The share of Nb replaced by V is sought at which Nb4N5 (I4/m) has a density of states near the Fermi level of 0.193 states/eV per atom within 0.020 states/eV per atom. Each run is a TASK calculation in VASP 6.6.1. Structures had been relaxed with r2SCAN before these calculations. The choice of setting is restricted to 0, 25, 50, 75 and 100 %.

At 75 %, the first result is 0.389 states/eV per atom. This is too high, and one run does not show which way to go, so a second run follows at 50 %. It gives 0.366 states/eV per atom.

Right direction, too short a step. The next run, further on at 25 %, gives 0.308 states/eV per atom. Moving further in the same direction, a run at 0 % gives 0.205 states/eV per atom. This meets the target within the tolerance, and no further runs are needed.